This section identifies which of 9 films with (100) faces reaches an ionisation energy of 6.09 eV to within 0.10 eV. Each candidate is calculated in turn with r2SCAN in VASP 6.6.1. Earlier calculations give the mean nearest-neighbour distance for every candidate, as listed in the following table.

| candidate | crystal structure | film | mean nearest-neighbour distance (Å) |
|---|---|---|---|
| LiC(100) | Immm | 10.9 Å | 1.71 |
| HfSnO4(100) | Cmmm | 16.9 Å | 2.03 |
| B3Sb2As(100) | Imm2 | 7.2 Å | 2.11 |
| Sn3TeSe2(100) | Immm | 8.7 Å | 2.81 |
| Al2O3(100) | C2/m | 11.5 Å | 1.78 |
| Sr2TiSnO6(100) | P4/mbm | 5.7 Å | 2.02 |
| La2BiN(100) | P4/nmm | 9.5 Å | 2.53 |
| Al2InP3(100) | Imm2 | 4.0 Å | 2.32 |
| HfTiO4(100) | Pmma | 3.9 Å | 1.90 |

For films with (100) faces, earlier results indicate that the ionisation energy is mostly lower where the mean nearest-neighbour distance is larger. This trend guides the search.

The calculation begins with Al2O3(100) and yields 7.22 eV. Being above the target, the result calls for a larger mean nearest-neighbour distance. The next candidate, HfSnO4(100) at 2.03 Å, gives 7.64 eV. The result for HfSnO4(100) does not follow the expected trend and moves away from the target. The mean nearest-neighbour distance is therefore not the sole influence, and further candidates are calculated. Being above the target, the result calls for a larger mean nearest-neighbour distance. The next candidate, Al2InP3(100) at 2.32 Å, gives 6.11 eV. It is the crystal that was looked for, and the search ends here.